Which of the crystals that contain niobium meets a target effective electron mass

One at a time, 13 crystals that contain niobium are calculated with r2SCAN+rVV10 in the unnamed code until one reaches an effective electron mass of 1.3 mₑ, within 0.1 mₑ. Earlier calculations provide these band gaps for the candidates:

| candidate | band gap (eV) |
|---|---|
| Li2TaNbO6 (C2/c) | 4.151 |
| Nb6PbO16 (Amm2) | 2.083 |
| NaTaNbCuO6 (R3) | 0.998 |
| Li2MgNb2O7 (I4/mmm) | 1.970 |
| NbAlO4 (Cmc2_1) | 3.427 |
| Sr2NbBiO6 (Amm2) | 3.360 |
| CsRbK2Nb4O12 (I4/mmm) | 1.869 |
| Y2TaNbO8 (P1) | 3.159 |
| Li2Nb2ZnO7 (I4/mmm) | 1.798 |
| TaNbH2O6 (R-3) | 2.545 |
| Sr3Nb2CdO9 (P-3m1) | 3.366 |
| KNaTaNbO6 (R3) | 2.739 |
| LiNbO3 (C2/m) | 3.947 |

For crystals that contain niobium, earlier results show band gap and effective electron mass mostly rising together. A larger band gap therefore points to a larger effective electron mass.

For Nb6PbO16, the first candidate, the effective electron mass comes out as 0.6 mₑ. Below the target. Next is Sr2NbBiO6, whose band gap is larger at 3.360 eV, giving 0.8 mₑ. A larger band gap should raise the result, so LiNbO3 (3.947 eV) follows and gives 1.3 mₑ. The target is met by LiNbO3, at 1.3 mₑ, after three runs.